### Selection among films with (110) faces that contain sulfur by minimum direct gap

Here the aim was a minimum direct gap of 0.57 eV, within 0.06 eV, among 11 films with (110) faces that contain sulfur. Each candidate was calculated in turn at the PBEsol level in VASP 6.6.1. Values of the mean nearest-neighbour distance from earlier calculations are available for all candidates and are collected in the table below.

```
candidate      crystal structure                     film  mean nearest-neighbour distance (Å)
Pb4Se3S(110)              P4/mmm                   15.1 Å                                 2.89
TiSnS4(110)                 Imma                    5.0 Å                                 2.34
CuInS2(110)                I-42d                    3.9 Å                                 2.29
Ba2MgSO6(110)              Fm-3m                   11.0 Å                                 1.94
CaSO4(110)                 F-43m                    6.0 Å                                 1.60
Zn5Se2S3(110)                  –  10 Å, Se at the surface                                 2.30
GaCuS2(110)                I-42d                    3.8 Å                                 2.21
RbInS2(110)                I-42d                    7.8 Å                                 2.60
Mg2SeS(110)               P4/mmm                   13.3 Å                                 2.60
HgS(110)             zinc blende                    8.3 Å                                 2.48
LaSO(110)                   Cmce                    5.4 Å                                 2.15
```

The choice of the next candidate was based on earlier results for films with (110) faces that contain sulfur, in which a larger mean nearest-neighbour distance mostly accompanies a smaller minimum direct gap.

With TiSnS4(110) as the first candidate, the minimum direct gap is 0.73 eV. With the value above the target, we turned to HgS(110), whose mean nearest-neighbour distance is larger at 2.48 Å, giving 0.70 eV. Next, RbInS2(110) was chosen for its larger mean nearest-neighbour distance of 2.60 Å, since the previous value was too high. It yields 2.08 eV. Moving away from the target, the result of RbInS2(110) shows that the mean nearest-neighbour distance is not the only relevant factor. We continued with further candidates. Being too high, the value calls for a larger mean nearest-neighbour distance. For Pb4Se3S(110), with 2.89 Å, the result is 0.59 eV. This crystal is therefore the one sought, and the search ended after four runs.